The aim is to determine the pressure for which ZnS (P6_3mc) attains a minimum direct gap of 2.48 eV, within a tolerance of 0.02 eV. The calculations are carried out in VASP with PBEsol. Calculations are available only at the following settings: 0, 2, 4, 6 and 8 GPa.

Starting at 0 GPa, the value obtained is 2.10 eV. At the extreme setting used first, the value was too low. This leaves only the settings on one side to be tried. The run at 2 GPa gives 2.21 eV. Linear estimation from the two latest results suggests a setting of about 6.9 GPa. The nearest one available, 6 GPa, returns 2.40 eV. The straight line defined by the last two runs meets the target at approximately 7.7 GPa. The next run is therefore made at 8 GPa, the nearest available setting, giving 2.48 eV. This lies within the tolerance around the target of 2.48 eV, and the search ends after four runs.

For reference, all runs are summarised below in chronological order.

```
pressure (GPa),minimum direct gap (eV)
0,2.10
2,2.21
6,2.40
8,2.48
```